Calculations with PBEsol in SIESTA serve to find the biaxial strain in the (001) plane that brings the strain normal to the plane of Pt2NCl (P-4m2) to 1.55 %, to within 0.20 %. Calculations are available only at -1.6, -0.8, +0.8 and +1.6 %, so the answer must be chosen from these settings.

A first calculation at +1.6 % yields -1.60 %.

Because a crystal that is stretched in a plane usually gets thinner across it, a value that is too low calls for a move to -0.8 %. That setting gives 0.79 %.

From a linear estimate based on the last two runs, the target should lie near -1.56 %. The run at -1.6 %, the nearest available setting, gives 1.57 %.

This meets the target of 1.55 % within the tolerance, and no further runs are needed.